Our target is a mean nearest-neighbour distance of 2.8491 Å for Zr5Sb4 (P6_3/mcm), with a tolerance of 0.0020 Å. The setting we vary is the biaxial strain in the (11-20) plane, and each run uses PET-OMAD-S in UPET. Runs are limited to -3, -2, -1 and 0 %, and no other setting can be chosen.

The first run, at 0 %, gives 2.8848 Å. So far the result is too high, and stretching a crystal usually moves its atoms apart. The search therefore moves to -1 %, on the side that corrects this, and obtains 2.8719 Å. Drawing a straight line through the last two results, we expect the target near -2.8 %. We run the closest available setting, -3 %, and get 2.8481 Å. Since this is close enough to 2.8491 Å, within the tolerance, no further runs are needed. The search took three runs in total.

The following table gives each run from the steps above, in the order in which they were made.

```
strain (%),mean nearest-neighbour distance (Å)
0,2.8848
-1,2.8719
-3,2.8481
```